**Search over biaxial strain in its plane for a prescribed band gap of HfPtSe3S (single layer)**

Calculations with PBE in CP2K are carried out at several settings of biaxial strain in its plane in order to determine where the band gap of HfPtSe3S (single layer) reaches 0.81 eV, within 0.01 eV. The set of admissible settings is restricted to 0, +1, +2 and +3 %.

The search begins at 0 %, where the result is 0.66 eV.

At the extreme setting used first, the computed value is too low. The remaining settings lie on a single side, and +1 % is taken next. It gives 0.72 eV.

The last step went in the right direction but not far enough, so the next run is made further on, at +2 %. It gives 0.78 eV.

Since the previous step moved toward the target without reaching it, the setting is advanced to +3 %, where the result is 0.83 eV.

The workflow reports no setting within the tolerance. The target of 0.81 eV falls between the results for the adjacent settings +2 % and +3 %. The smaller deviation occurs at +3 %, which gives 0.83 eV, and a straight-line interpolation between the two results reaches the target at about +2.6 %.